I look among 12 point defects in crystals that contain oxygen for one with a change in volume per atom of 4.008 %, within 0.400 %. Each candidate is calculated separately with PET-OMAD-S+D3(BJ) in UPET 0.3.1.

Before starting, I list the distance to the site's neighbours of the candidates, which earlier calculations have already provided.

| candidate | crystal structure | defect | mean distance to neighbours (Å) |
|---|---|---|---|
| Bi2S2O | P4/nmm | 25% Te | 3.02 |
| MgAl2O4 | spinel | 12.5% Se | 2.35 |
| MgZnO2 | Pmma | 25% Al, +2% biaxial strain in the (100) plane | 1.91 |
| GeSn3O8 | Pmmm | Sb-doped, cell of 24 atoms | 1.99 |
| SnO2 | Cmmm | Bi-doped, +1% biaxial strain in the (110) plane, cell of 24 atoms | 2.18 |
| ZnGaNO | Pca2_1 | Ge-doped, cell of 32 atoms | 1.85 |
| Bi2SiO5 | Cmc2_1 | H-doped, cell of 32 atoms | 1.51 |
| Sc2CdO4 | R3m | In-doped, cell of 28 atoms | 2.09 |
| Ga3InCu4O8 | P2/m | Si-doped, cell of 32 atoms | 1.84 |
| Ba2ZrTiO6 | Fm-3m | Ta-doped, cell of 40 atoms | 1.98 |
| ZrHfO4 | Cmmm | 25% Ga | 2.01 |
| Ba2HfPbO6 | P4/mmm | Ni-doped, cell of 40 atoms | 1.94 |

Among point defects in crystals that contain oxygen, earlier results show that a larger distance to the site's neighbours mostly comes with a larger change in volume per atom. So I use the distance to the site's neighbours to decide which candidate to try.

Starting with Ni-doped Ba2HfPbO6, I find -3.741 %. Too low. The next candidate should have a larger distance to the site's neighbours, so I pick MgAl2O4 with 12.5% Se (2.35 Å), which gives 11.190 %. The last two results, joined by a straight line, point to a distance to the site's neighbours of about 2.15 Å. I pick Bi-doped SnO2, the nearest remaining candidate with 2.18 Å, which gives 1.500 %. After three runs, I have not found the crystal I am looking for. The results so far and the rule that guided the search put its distance to the site's neighbours between 2.18 Å and 2.35 Å, but none of the candidates I have not yet tried falls in that range. The closest result was for Bi-doped SnO2, at 1.500 %.